# Finding the strain along [001] under uniaxial stress that gives LaTiAlPbO6 (F-43m) the right minimum direct gap

The question is which strain along [001] under uniaxial stress gives LaTiAlPbO6 (F-43m) a minimum direct gap of 2.655 eV, within a tolerance of 0.006 eV. Each step is a calculation with PBE, carried out in Quantum ESPRESSO. These calculations started from structures already relaxed with PBEsol. Because runs can only be performed at 0, +1, +2 and +3 %, the question comes down to choosing among these settings.

Starting at 0 %, the calculation returns 2.775 eV. The search began at the edge of the range, where the result turned out too high. That narrowed the options to settings on one side only, and the following run, with +1 %, gives 2.736 eV.

A straight line through the last two runs reaches the target at about +3.1 %. The nearest available setting is +3 %, which gives 2.655 eV. That falls inside the tolerance, which brings the search to a close.